Target: a density of 10.012 g/cm³ ± 0.100 g/cm³ for TaSiGe (I4mm). The setting varied is share of Ta replaced by Mo, and each run is a PBE calculation in the unnamed plane-wave code. The available settings are limited to 0, 25, 50, 75 and 100 %.

Run 1 is at 75 % and gives 8.173 g/cm³.

As the result falls short of the target and one run cannot indicate the way to go, a further calculation is done at 50 %, with a result of 8.803 g/cm³.

The last two runs, joined by a straight line, point to about 2 %. Taking the nearest available setting, 0 %, gives 9.987 g/cm³.

This meets the target within the tolerance, and the search finished after three runs.